Problem: which of 10 crystals of space group P-4m2 has a minimum direct gap of 3.41 eV within 0.10 eV? The minimum direct gap is calculated one candidate at a time with SCAN in GPAW. For every candidate the mean atomic mass is available in advance:

| candidate | mean atomic mass (u) |
|---|---|
| Al2SbAs | 62.66 |
| GaAlP2 | 39.66 |
| CdZnS2 | 60.48 |
| Ga2SbP | 73.05 |
| ScAlN2 | 24.99 |
| Si3Sn | 50.74 |
| GaAlN2 | 31.18 |
| B2SbAs | 54.58 |
| Cd2TeSe | 107.85 |
| YNbO4 | 40.97 |

In earlier results for crystals of space group P-4m2, the minimum direct gap mostly falls as the mean atomic mass rises: a higher mean atomic mass goes with a smaller minimum direct gap. The candidates are chosen accordingly. The first candidate is YNbO4, with a minimum direct gap of 2.64 eV. Too low. Next: ScAlN2, with a lower mean atomic mass (24.99 u). Result: 3.35 eV. The tolerance is met, and this crystal is the one looked for. The search took two runs.